## Candidates among films that contain oxygen for a set ionisation energy

The search covers 11 films that contain oxygen. The goal is an ionisation energy within 0.1 eV of 7.2 eV, computed with PW91 in VASP 6.6.1 for one candidate after another. Structure relaxation had been done beforehand with PBEsol.

The table lists the band gap of each candidate, taken from earlier calculations.

| candidate | crystal structure | film | band gap (eV) |
|---|---|---|---|
| TiTaO4(110) | I4_1md | 9.5 Å | 0.169 |
| LiAlO2(001) | P4_12_12 | 7.8 Å | 3.797 |
| ZrTiO4(100) | Pmma | 9.7 Å | 2.210 |
| ZrO2(100) | Pca2_1 | 5.3 Å | 3.818 |
| Ba2CaB2O6(100) | C2/m | 12.6 Å | 2.965 |
| HfSiO4(110) | I4_1/amd | 4.6 Å | 4.055 |
| ZrSiO4(110) | F-43m | 11.7 Å | 1.049 |
| SiSnSeO3(010) | – | 9 Å, Se at the surface | 0.709 |
| SrNiO2(001) | Cmcm | 7.4 Å | 0.219 |
| TiZnO3(0001) | R-3 | 4.6 Å | 2.740 |
| ScAlO3(11-20) | R3c | 10.1 Å | 3.918 |

In earlier results on films that contain oxygen, the ionisation energy was mostly higher for those with a larger band gap. This trend guides the choice.

1. For LiAlO2(001), the first candidate, the calculated ionisation energy is 6.4 eV.
2. The value is too low. Moving to a larger band gap, we take HfSiO4(110), whose band gap is 4.055 eV, and obtain 7.9 eV.
3. Drawing a straight line through the last two points gives a band gap of about 3.935 eV for the target. ScAlO3(11-20), with 3.918 eV, is the nearest remaining candidate and gives 6.7 eV.

The search ends without a match. Based on the results so far and the rule guiding the search, the wanted crystal should have a band gap between 3.918 eV and 4.055 eV, but none of the untried candidates falls in that range. The closest result was that of ScAlO3(11-20), at 6.7 eV.